# Which biaxial strain in the (100) plane gives Y2ScInN4 (C2/m) the band gap we want?

For Y2ScInN4 (C2/m), the aim is a band gap of 1.31 eV, within 0.01 eV. The question is what biaxial strain in the (100) plane gets there, and r2SCAN+rVV10 calculations in VASP 6.6.1 answer it. Structural relaxation was done beforehand, with PBE. Runs are possible at -1, 0, +1 and +2 %, and at no other settings.

The first run, at 0 %, gives 1.35 eV.

Too high, then. To learn which way the value moves, a second calculation at +1 % follows, and it yields 1.31 eV.

At +1 %, with 1.31 eV, the target of 1.31 eV is reached within the tolerance.